Finding the strain along [1-100] under uniaxial stress at which Al3Ga2As3P2 (R3m) reaches a target volume per atom

The task is to find the strain along [1-100] under uniaxial stress at which Al3Ga2As3P2 (R3m) has a volume per atom of 21.887 Å³, to within 0.010 Å³. Calculations with MACE-MPA-0+D3(BJ), performed in MACE, provide the answer. Runs are available at 0, +1, +2 and +3 % and at no other settings.

At +3 %, the calculation yields 21.965 Å³. Because the current value is too high and stretching a crystal usually gives it more volume, the setting is moved accordingly. The run at +1 % gives 21.795 Å³. The last two runs suggest, by a linear estimate, a setting of about +2.1 %. The closest one available is +2 %, and it yields 21.880 Å³. This agrees with the target of 21.887 Å³ within the tolerance, which concludes the search after three runs.